The question is which of 12 point defects in crystals that contain oxygen has a change in volume per atom of 4.02 %, within 0.20 %. The change in volume per atom is calculated with PBE in CP2K, one candidate at a time.

Here is the distance to the site's neighbours for each candidate, taken from earlier calculations:

```
candidate	crystal structure	defect	mean distance to neighbours (Å)
Hf2GeSnO8	Immm	Sc-doped, cell of 36 atoms	2.1080
Y2BiO2	I4/mmm	25% S	2.5024
HfTiO4	F-43m	Ag-doped, cell of 24 atoms	2.0192
LuNbSi2O8	I-4m2	Ge-doped, cell of 48 atoms	1.7654
SnSiO4	P2_1	Ge-doped, cell of 36 atoms	1.7571
NbWO4	Cmmm	25% N	1.9935
TiSiN2O	Cm	16.7% F	1.9412
Ag4SO	P-43m	N-doped, cell of 24 atoms	2.0483
Hf2GeO6	C222	4.17% N	2.0217
RhRuO4	P2_1/c	6.25% As	2.1644
BaTiO3	Amm2	25% Ni	1.9172
Re2MoO9	Cmmm	5.56% F	1.9953
```

Among point defects in crystals that contain oxygen, a larger distance to the site's neighbours mostly goes with a larger change in volume per atom, at least in earlier results. That is a useful guide here.

I began with Y2BiO2 with 25% S and got a change in volume per atom of 10.19 %. Too high. Moving to a smaller distance to the site's neighbours, the next candidate is Sc-doped Hf2GeSnO8 at 2.1080 Å, giving 0.14 %. Since the result is below the target, I picked RhRuO4 with 6.25% As, with a larger distance to the site's neighbours of 2.1644 Å, and got 3.90 %. Close enough: this is the crystal that was wanted.